## Finding the pressure that gives RbCl (rock salt) a target Grüneisen parameter

The question is at which pressure the Grüneisen parameter of RbCl (rock salt) reaches 1.55, within 0.01. I answered it with PET-OMAD-S calculations in UPET 0.3.1. Only the following settings are available for the runs: 0, 0.5, 1 and 2 GPa.

A first calculation at 0 GPa comes out at 1.58. Too high on the first try, and that try was already at one end of the range. So the remaining candidates all lie on one side, and the next run uses 0.5 GPa, giving 1.55. The result is within the tolerance around the target, which ends the search after two runs.